Target: a Debye temperature of 463 K, within 20 K. Candidates: 16 crystals of three elements. Method: MACE-MPA-0 in MACE, one calculation at a time.

The table gives the mean atomic mass, known for all candidates.

| candidate | mean atomic mass (u) |
|---|---|
| HfSn3Te8 (R-3m) | 129.62 |
| MgAg6P4 (P-6m2) | 72.31 |
| Ta2Ge2O7 (Fd-3m) | 56.29 |
| CoCu3Pt2 (P3m1) | 106.62 |
| GaNi5P (P4/mmm) | 56.31 |
| In4As3N (P-43m) | 87.26 |
| TaNbN (Cm) | 95.95 |
| TaVO4 (P2_1/c) | 49.31 |
| KHgSe (C2/m) | 106.22 |
| NbAl6W (Cmmm) | 54.83 |
| YSc5N6 (Pmmm) | 33.14 |
| In2AgAu2 (P-3m1) | 146.29 |
| Ti3V5Cr16 (P-43m) | 51.26 |
| ScZrAl (P3m1) | 54.39 |
| Zr3HfN4 (Cmmm) | 63.52 |
| Zn2Ni5Cu (I4/mmm) | 60.97 |

The choice rests on earlier results for crystals of three elements. In these, the Debye temperature mostly falls as the mean atomic mass rises.

1. First candidate: TaVO4, giving 532 K.
2. The last result is too high. So a crystal with a higher mean atomic mass is next: Zn2Ni5Cu, with 60.97 u. It gives 401 K.
3. From the last two results, a straight line gives a mean atomic mass of about 55.45 u. The candidate NbAl6W, at 54.83 u, is nearest. It gives 543 K.
4. Too high. Next comes a crystal with a higher mean atomic mass, GaNi5P (56.31 u). Result: 440 K.
5. Since the result is too low, the next candidate has a lower mean atomic mass. This is Ta2Ge2O7, with 56.29 u. Its result: 470 K.

The result is within the tolerance. The search ends with this crystal.